For Rh (fcc), the question was at which pressure its volume per atom would equal 12.8 Å³, within 0.1 Å³. It was answered with PBE calculations run in the unnamed code. Only -2, 0, 0.9, 2.1, 4.5, 22.5 and 30 GPa were available as settings for the runs.

A first run was made at -2 GPa, giving 14.2 Å³.

The value so far was too high. Since pressure lowers the volume per atom, the next run used 0 GPa, which gave 14.1 Å³.

The straight line through the two latest points met the target at about 26.00 GPa. At 22.5 GPa, the nearest available setting, the result was 13.1 Å³.

A straight line through the last two runs reached the target at about 29.25 GPa. The nearest available setting was 30 GPa, which gave 12.8 Å³.

This met the target within the tolerance. In all, four runs were made.

The following table records every run described above, in order of execution.

\begin{tabular}{lr}
\hline
pressure (GPa) & volume per atom (Å³) \\
\hline
-2 & 14.2 \\
0 & 14.1 \\
22.5 & 13.1 \\
30 & 12.8 \\
\hline
\end{tabular}